This entry determines the pressure at which TaNb2VO10 (Cm) attains a lattice parameter c of 6.9484 Å, within a tolerance of 0.0090 Å. The calculations use r2SCAN and were run in VASP. The available settings are restricted to 0, 2, 4, 6 and 8 GPa, and no intermediate values can be computed.

The initial run is made at 4 GPa. It gives 6.8859 Å.

Being too low, this value calls for a second run, since the direction of change cannot be inferred from one result. At 0 GPa the value is 6.8672 Å.

The last step went in the wrong direction, so the next run is made on the other side, at 8 GPa. It gives 7.0553 Å.

The target is bracketed by the runs at 4 GPa and 8 GPa. A run at the intermediate setting 6 GPa yields 6.9435 Å.

The result is thus close enough to the target, and the search is complete after four runs.